Using CHGNet 0.3.0 in the chgnet package, we calculate the transverse speed of sound of one candidate at a time, looking among 12 crystals that contain vanadium for one that gives 2.800 km/s within 0.070 km/s. Each candidate's mean atomic mass is known in advance and appears in the table.

```
candidate,structure,mean atomic mass (u)
HfV3O8,P2/m,38.3
TaNbV2O8,P-1,42.0
VPbNO2,P4/mmm,60.8
Ba2VFeO6,P4/mmm,47.7
Sr2VAlO6,Fm-3m,34.9
VSn3O8,Immm,44.6
LaPrV2O6,P4/mmm,47.8
HfVO4,Pmn2_1,48.9
VFe,CsCl type,53.4
Ca2ScVO6,P2_1/c,27.2
TaV3O8,C2/m,38.5
TaNbVMoO8,Cmm2,45.7
```

Earlier results for crystals that contain vanadium show that those with a higher mean atomic mass mostly have a lower transverse speed of sound. We can use this to guide our choice.

We start with TaV3O8. The calculation gives 3.139 km/s.

Too high. The next candidate should have a higher mean atomic mass, so we take VSn3O8, at 44.6 u, and get 2.812 km/s.

This lies within the tolerance, so the search ends with this crystal.